We search 10 crystals of four elements for an effective hole mass of 0.71 mₑ, within 0.05 mₑ, calculating one candidate after another with LDA as implemented in GPAW 26.7.0. All calculations start from structures that had already been relaxed with HSE06.

For reference, the following table lists the minimum direct gap of each candidate, taken from earlier calculations.

```
candidate          minimum direct gap (eV)
ZnAlSbTe (R3m)                       0.983
Cu2HgSiS4 (I-42m)                    0.431
SrAu2SiS4 (I222)                     1.972
CaAu2SiS4 (I222)                     2.164
BeAg2SnS4 (I-4)                      0.853
Li8GeSnO8 (Amm2)                     3.280
Au2SiPbS4 (I222)                     1.540
RbGaSbH (P3m1)                       0.517
Li8SnPbO8 (Amm2)                     1.966
AlGa2As2P (Imm2)                     1.150
```

Among crystals of four elements, earlier results indicate that the minimum direct gap and the effective hole mass tend to rise together. This is used to guide the choice.

We begin with Li8SnPbO8, whose effective hole mass comes out as 1.44 mₑ. That is too high, so we turn to a crystal with a smaller minimum direct gap: RbGaSbH, whose minimum direct gap is 0.517 eV. It gives 0.08 mₑ. The last two results, joined by a straight line, suggest a minimum direct gap of about 1.188 eV. The closest remaining match is AlGa2As2P, with 1.150 eV, giving 0.17 mₑ. Since the result is below the target, the next candidate should have a larger minimum direct gap. We pick Au2SiPbS4 (1.540 eV), which gives 0.74 mₑ. That settles it: this is the crystal the search set out to find.